This section traces a search for the pressure at which the density of YTlAu2 (Heusler) equals 12.84 g/cm³, within 0.01 g/cm³, based on PET-OMat-S calculations performed in UPET. Calculations are available only at the following settings: 0, 0.5, 1 and 1.5 GPa.

The search opens with a run at 1 GPa, which gives 12.94 g/cm³. The current value is too high, and the physics offers a clear guide here: pressure raises the density. Following this, the search turns to 0.5 GPa, where the value is 12.84 g/cm³. That result is close enough to the target, so no further runs are needed. In total the search took two runs.